Picking a crystal by density among crystals of space group Pn-3m

The goal is to find, among 14 crystals of space group Pn-3m, a crystal whose density is 4.1 g/cm³ to within 0.3 g/cm³. The density was computed with PBE in the unnamed plane-wave code, candidate by candidate.

Known mean atomic mass for all candidates:

\begin{tabular}{lr}
\hline
candidate & mean atomic mass (u) \\
\hline
Hg2Pb & 202.8 \\
CsGe2 & 92.7 \\
SnC2 & 47.6 \\
Sn2O & 84.5 \\
Mg2C & 20.2 \\
Au2W & 192.6 \\
Ba2Re & 153.6 \\
Ta2Tl & 188.8 \\
Al3As2 & 46.2 \\
RuS2 & 55.1 \\
HfSi2B2 & 51.3 \\
Te2Se & 111.4 \\
Rb2Sb & 97.6 \\
AlO2 & 19.7 \\
\hline
\end{tabular}

For crystals of space group Pn-3m, earlier results suggest that those with a higher mean atomic mass mostly have a higher density too. That helps narrow down which candidate to try. The first calculation is for Au2W. It gives 9.9 g/cm³. That's above the target. Next is Al3As2, whose mean atomic mass is lower at 46.2 u, and it gives 3.3 g/cm³. The linear estimate from the last two results is a mean atomic mass of about 63.9 u. RuS2 comes closest among those left, with 55.1 u, and gives 4.3 g/cm³. This one meets the target of 4.1 g/cm³, so the search ends here after three runs.